## Tuning the band gap of GeO2 (rutile) by thickness of a film with (100) faces

This section records a search for the thickness of a film with (100) faces at which the band gap of GeO2 (rutile) equals 1.958 eV to within 0.040 eV. All runs used PBE in VASP 6.6.1. My runs can be set up at 4.5, 6.7, 8.9 and 11.2 Å and nowhere else.

I started at 4.5 Å, which gives 2.504 eV. At the extreme setting used first, the result was too high. I therefore turned to the remaining side and ran 8.9 Å, which gives 1.946 eV. This is within the tolerance, so I ended the search here.